### Finding the right biaxial strain in the (0001) plane for the mean nearest-neighbour distance of In2SeS (P-3m1)

The aim was a mean nearest-neighbour distance of 2.594 Å for In2SeS (P-3m1), within 0.001 Å, by adjusting the biaxial strain in the (0001) plane. All runs were PBEsol+D3(BJ) calculations in SIESTA 5.4.2. I should mention that I'm limited to -0.5, 0, +0.5 and +1 %, and runs at any other setting aren't possible.

I started at 0 %, which gave 2.585 Å. Because stretching a crystal usually moves its atoms apart, a value that is too low tells you which side of the range to search. I therefore went to +0.5 % and got 2.589 Å. A linear estimate from the last two points puts the target at roughly +1.12 %, so the next run was at +1 %, the closest available setting, giving 2.594 Å. That falls within the tolerance, so no further runs were needed.